Goal: the biaxial strain in the (001) plane at which ZrTaCoSi2 (I-4m2) has a density of 8.021 g/cm³, within 0.010 g/cm³. Calculations with PBE in GPAW. Runs are possible only at -3, -2, -1 and 0 %.

At −1 % the result is 8.119 g/cm³.

Because stretching a crystal usually lowers its density and the current value is too high, 0 % is tried next. It gives 8.027 g/cm³.

The target of 8.021 g/cm³ is met within tolerance, so the search stops here.